## Biaxial strain in the (100) plane required for a target maximum atomic spin moment in MnFe4B2P (I4/mcm)

The aim was a maximum atomic spin moment of 1.701 μB for MnFe4B2P (I4/mcm), with a tolerance of 0.010 μB, reached by varying the biaxial strain in the (100) plane. All runs were done in VASP at the PBEsol level. Runs were available for -4.5, -3, -1.5 and 0 %, and only for these.

At 0 %, the starting point, the result was 2.002 μB. The value from the first run was too high. That run had used an extreme setting, so all remaining settings lay on one side of it, and -1.5 % came next, giving 1.929 μB. The direction was right but the target was not yet reached, so a run at -3 % followed, giving 1.828 μB. Taking a straight line through the previous two runs, the target lay at about -4.9 %. -4.5 % was the nearest setting available and gave 1.703 μB. With this the target of 1.701 μB was met within the tolerance, and the search stopped.